**Adjusting biaxial strain in the (001) plane to bring BaAg2GeS4 (I-42m) to a target mean nearest-neighbour distance**

I want the biaxial strain in the (001) plane at which BaAg2GeS4 (I-42m) has a mean nearest-neighbour distance of 2.4369 Å, to within 0.0010 Å. The runs are PBEsol calculations in VASP. I can only run the calculations at 0, +1, +2 and +3 %.

Starting point: 0 %, giving 2.4258 Å.

The value so far is too low. Since stretching a crystal usually moves its atoms apart, I moved to +1 %, which gives 2.4371 Å.

Close enough to 2.4369 Å. I stop the search after two runs.

Interpolated between the runs, the value would be exactly 2.4369 Å at roughly +0.98 %.